The question is at which share of Na replaced by Rb the Debye temperature of NaBr (rock salt) reaches 165 K, to within 4 K. We answer it by calculation with PBEsol in VASP. The calculations are limited to a fixed set of settings, namely 0, 25, 50, 75 and 100 %, and no values in between are available.

The first calculation is done at 100 %. It gives 138 K.

The first run used a setting at one end of the available range, and its value came out too low. Only settings on one side remain, so the next run uses 50 %. It gives 163 K. That lies within the tolerance of the target, so the search ends here.